## SnO (single layer): the strain along the line at right angles to a shortest lattice vector under uniaxial stress needed for a target mean nearest-neighbour distance

The aim is the strain along the line at right angles to a shortest lattice vector under uniaxial stress at which the mean nearest-neighbour distance of SnO (single layer) comes to 2.213 Å, within 0.001 Å. The runs use PBEsol in Quantum ESPRESSO. Calculations are available only at 0, +0.8, +1.6 and +2.4 %.

Starting at 0 %, the value is 2.226 Å. The opening run, at an extreme setting, gave too high a value. That leaves settings on a single side. Next is +0.8 %, with a result of 2.222 Å. The linear estimate from the last two runs is about +2.60 %. The closest setting available is +2.4 %, which gives 2.213 Å. That result meets the target of 2.213 Å within the tolerance. The search stops after three runs.